## Among films that contain gallium: a crystal with a specified band gap

One candidate at a time, the band gap of 13 films that contain gallium is calculated with PBEsol in the unnamed plane-wave code until one comes to 1.38 eV within 0.05 eV. The table sets out the mean nearest-neighbour distance of every candidate, as known from earlier calculations.

```
candidate	crystal structure	film	mean nearest-neighbour distance (Å)
ThGa4Co(110)	Cmcm	11.9 Å	2.5193
GaCuO2(11-20)	R-3m	8.9 Å	1.8601
GaFe3(111)	Cu3Au type	6.2 Å	2.4865
GaIn2AsP2(010)	Cc	12.3 Å	2.4286
AlGa2SbAs2(11-20)	P3m1	10.3 Å	2.4727
LiGaAu(110)	half-Heusler	14.9 Å	2.5535
GaInP2(11-20)	P3m1	10.0 Å	2.3855
Ga2In2Te5S(010)	Cm	8.3 Å	2.5516
Ga3In2As5(100)	I-4m2	8.2 Å	2.4816
Al3GaB2N6(10-10)	–	9 Å, B at the surface	1.7023
AlGa2BAs4(11-20)	P3m1	3.8 Å	2.2405
Ti4GaAg(10-10)	–	8 Å, Ag at the surface	2.5632
Ga2Pd4BiSb(100)	–	7 Å, Bi at the surface	2.5316
```

Among films that contain gallium, a larger mean nearest-neighbour distance has mostly gone with a smaller band gap in earlier results. The choice follows this.

Starting with GaIn2AsP2(010), the calculated band gap is 1.00 eV. The result falls short, so a smaller mean nearest-neighbour distance is tried: GaInP2(11-20), at 2.3855 Å, gives 1.35 eV. That matches the target of 1.38 eV within the tolerance, so this is the crystal looked for, found after two runs.